**The density of GaCuS2 (I-42d) as a function of biaxial strain in the (001) plane, with a search for a target value**

Using MS-PBEl in VASP, I searched for the biaxial strain in the (001) plane that gives GaCuS2 (I-42d) a density of 4.298 g/cm³, within 0.005 g/cm³. I could only run the calculations at -1.5, -0.75, 0, +0.75 and +1.5 %.

The first run, at 0 %, gives 4.330 g/cm³. The value so far is too high. Since stretching a crystal usually lowers its density, I moved to +1.5 %, which gave 4.268 g/cm³. The last two runs, joined by a straight line, point to about +0.77 %. I take +0.75 % as the nearest setting and obtain 4.299 g/cm³. With this, the search is done. The result is within the tolerance, and it took three runs.